### Looking through crystals that contain niobium for a given formation energy

The question is which of 9 crystals that contain niobium has a formation energy of 0.170 eV/atom, within 0.040 eV/atom. The formation energy is calculated for one candidate at a time with LDA in VASP. The mean nearest-neighbour distance of each candidate is known from earlier calculations and is listed below.

| candidate | structure | mean nearest-neighbour distance (Å) |
|---|---|---|
| Zr5Nb3 | Pm | 2.7972 |
| NbWSi4 | C2/m | 2.6227 |
| NbN | zinc blende | 2.0337 |
| NbSi2 | P6_422 | 2.5662 |
| TaNbCN | P4/mmm | 2.1937 |
| TiNb2C | P6_3/mmc | 2.3613 |
| NbZnAu6 | P4/mmm | 2.7596 |
| Sr2LuNbO6 | P4/mmm | 2.1412 |
| Nb6AuIr | Pm-3 | 2.6078 |

Earlier results for crystals that contain niobium show that those with a larger mean nearest-neighbour distance mostly have a higher formation energy. This guides the choice of the next candidate.

Starting with NbZnAu6, the formation energy is -0.026 eV/atom.

The result is below the target. I turn to a crystal with a larger mean nearest-neighbour distance, Zr5Nb3 (2.7972 Å), which gives 0.157 eV/atom.

That matches the target of 0.170 eV/atom, and the search stops after two runs.